**Which pressure brings the mean nearest-neighbour distance of Ti (hcp) to a set value**

For Ti (hcp), the mean nearest-neighbour distance is to be brought to 2.7947 Å, within 0.0040 Å, by choosing the pressure. Calculations with PBEsol in the unnamed plane-wave code at different settings settle the question. Calculations are available only at 0, 3, 6, 9 and 12 GPa, so the answer has to be chosen from among these settings.

The search opens with a run at 0 GPa, which gives 2.8397 Å.

The result up to now is too high. It is known that pressure usually brings the atoms closer together, so the setting should be changed in that sense, and we therefore try 6 GPa, obtaining 2.7973 Å.

With this result inside the tolerance, the search is finished.